Among 11 crystals that contain boron, one is sought whose minimum direct gap equals 0.4 eV within 0.1 eV. The candidates are calculated one after the other with MS2 in GPAW. Before these calculations, the structures were relaxed with PBE.

The following table gives the mean atomic mass of all candidates, as known beforehand.

| candidate | mean atomic mass (u) |
|---|---|
| Ga4B3P7 (Cm) | 37.72 |
| B4Sb2AsP (Pm) | 49.08 |
| GaBSbAs (R3m) | 69.30 |
| AlBN2 (P3m1) | 16.45 |
| AlGaBAs3 (P3m1) | 55.38 |
| AlGaBN3 (P3m1) | 24.92 |
| Al2BP2N (P3m1) | 23.45 |
| AlGa2BN4 (Cm) | 29.16 |
| AlGaBP3 (P3m1) | 33.41 |
| Sc2AlBN4 (Cm) | 22.97 |
| AlB2SbP2 (P3m1) | 38.72 |

The choice is guided by earlier results for crystals that contain boron: where the mean atomic mass is higher, the minimum direct gap mostly takes a smaller value. For Sc2AlBN4, the first candidate, the calculation gives 2.7 eV. Since the value is too high, a candidate with a higher mean atomic mass is chosen, namely B4Sb2AsP (49.08 u). The calculation gives 0.8 eV. The last two results, joined by a straight line, point to a mean atomic mass of about 54.58 u. The nearest candidate left is AlGaBAs3 (55.38 u), which gives 0.4 eV. This lies within the tolerance, and the crystal is accordingly the one sought.